Among 9 films that contain gallium, I look for one whose ionisation energy is 5.76 eV within 0.07 eV. Each candidate gets its own optB86b-vdW calculation in VASP. Before these calculations, I relaxed the crystal structures with PBEsol. The band gap of each candidate is known from earlier calculations and is listed below.

```json
[
  {"candidate": "GaAgBrN(11-20)", "crystal structure": "R3m", "film": "10.0 Å", "band gap (eV)": 0.7},
  {"candidate": "GaInAsN(11-20)", "crystal structure": "P3m1", "film": "7.5 Å", "band gap (eV)": 0.6},
  {"candidate": "Ga2O3(0001)", "crystal structure": "R-3c", "film": "9.0 Å", "band gap (eV)": 2.9},
  {"candidate": "Ga2Se3(010)", "crystal structure": "Cc", "film": "17.5 Å", "band gap (eV)": 1.2},
  {"candidate": "Ga2AsN(11-20)", "crystal structure": "P3m1", "film": "7.1 Å", "band gap (eV)": 0.6},
  {"candidate": "LiGaTe2(11-20)", "crystal structure": "R3m", "film": "8.7 Å", "band gap (eV)": 1.0},
  {"candidate": "VGaC2(11-20)", "crystal structure": "R3m", "film": "9.8 Å", "band gap (eV)": 0.6},
  {"candidate": "GaN(10-10)", "crystal structure": "wurtzite", "film": "5.5 Å", "band gap (eV)": 1.8},
  {"candidate": "GaInSb2(11-20)", "crystal structure": "R3m", "film": "8.9 Å", "band gap (eV)": 0.6}
]
```

The choice follows what earlier results show for films that contain gallium, namely that the ionisation energy tends to rise with the band gap. The search begins with GaInAsN(11-20). Its ionisation energy is 5.20 eV. Below the target. A crystal with a larger band gap comes next, LiGaTe2(11-20) with 1.0 eV, giving 5.38 eV. From the last two results, a linear estimate puts the target at a band gap of about 1.8 eV. Among the remaining crystals, GaN(10-10) is closest with 1.8 eV. It gives 5.91 eV. Too high, so I move to a smaller band gap and pick Ga2Se3(010) (1.2 eV). The result is 5.47 eV. I did not find a suitable crystal. Based on the results and the guiding rule, the target of 5.76 eV calls for a band gap between 1.2 eV and 1.8 eV, and the candidates not yet computed all lie outside that range. Over four runs, the closest result was for GaN(10-10), with 5.91 eV.